Search for a given transverse speed of sound in crystals that contain cobalt

Which of 9 crystals that contain cobalt reaches a transverse speed of sound of 1.718 km/s, within 0.050 km/s? SevenNet-l3i5 calculations in SevenNet test one candidate at a time.

Earlier calculations already provide the volumes per atom of the candidates, shown here:

```
candidate     structure  volume per atom (Å³)
Co5Pd            P4/mmm                 11.87
TaCo2Rh          P4/mmm                 13.09
FeCo12Ir            R-3                 11.21
Co3NiO6              R3                  9.13
Co5Ni              P2/m                 10.86
La2In8Co         P4/mmm                 25.25
Cr2CoPb         Heusler                 15.26
Al7Co3Ni2Pt2       P2/m                 12.65
TiCoSi4            Amm2                 13.33
```

For crystals that contain cobalt, earlier results suggest that the transverse speed of sound is mostly lower where the volume per atom is larger, so the choice follows the volume per atom.

First candidate: Co5Pd, with a transverse speed of sound of 2.683 km/s. The result is too high. Next comes La2In8Co, whose volume per atom is larger (25.25 Å³). It gives 1.552 km/s. To go up, the next choice is Cr2CoPb, whose volume per atom of 15.26 Å³ is smaller. It gives 1.721 km/s. This crystal is the one the search was looking for.